# Na3SbO3 (I-43m): adjusting pressure to obtain a required volume per atom

The volume per atom of Na3SbO3 (I-43m) is to be brought to 13.1 Å³, within 0.1 Å³, by adjusting the pressure. All runs use PBEsol in GPAW 26.7.0. The runs were restricted to 0, 3, 6 and 9 GPa, and no other settings can be evaluated.

At 3 GPa, the initial calculation yields 14.3 Å³. At this stage the result is too high. It is known that pressure lowers the volume per atom. The search therefore moves to 9 GPa, where the value is 13.1 Å³. This lies within the tolerance, and the search ends here.